**Using the biaxial strain in the (001) plane to reach a given in-plane stress for NiPd2PtSi4 (Pm)**

The task is to find the biaxial strain in the (001) plane at which NiPd2PtSi4 (Pm) has an in-plane stress of -1.51 GPa, within 0.30 GPa. The calculations are carried out with PBE in VASP 6.6.1. The runs are restricted to -1.5, -0.75, +0.75 and +1.5 %, and no other settings can be used.

The first run, at +0.75 %, gives 1.60 GPa.

At this stage the value is too high. We know that more stretching needs more tensile stress, so we move to -1.5 % and obtain -3.49 GPa.

From a straight line through the two most recent points, the target lies near -0.62 %. At -0.75 %, the nearest available setting, the result is -1.69 GPa.

This is within the tolerance, so the search stops here.